# Selection by formation energy from crystals that contain yttrium

The search covers 9 crystals that contain yttrium. Formation energy is calculated successively with LDA in GPAW 26.7.0 until a value within 0.100 eV/atom of -0.633 eV/atom is found.

Values of the mean nearest-neighbour distance, known from earlier calculations, are:

```
candidate         mean nearest-neighbour distance (Å)
YInAg3Au (R3m)                                   2.85
Na3Lu2YS6 (C2/m)                                 2.69
YTaGe2O6 (Fm-3m)                                 2.15
YTaSi2O8 (I-4)                                   1.73
YZrHf2 (Pmm2)                                    3.11
YHg (CsCl type)                                  3.14
LaYGa2O6 (I-42m)                                 2.04
LaYO3 (P3m1)                                     2.28
YRu2Si2 (I4/mmm)                                 2.50
```

Among crystals that contain yttrium, a larger mean nearest-neighbour distance has mostly gone with a higher formation energy in earlier results, and the search uses this.

YTaSi2O8 is calculated first. Result: -3.305 eV/atom. This is too low, so a crystal with a larger mean nearest-neighbour distance is next: Na3Lu2YS6, with 2.69 Å. It gives -1.971 eV/atom. The value is too low. YHg, whose mean nearest-neighbour distance is larger at 3.14 Å, is calculated next and gives -0.655 eV/atom. The crystal sought has been found, after three runs.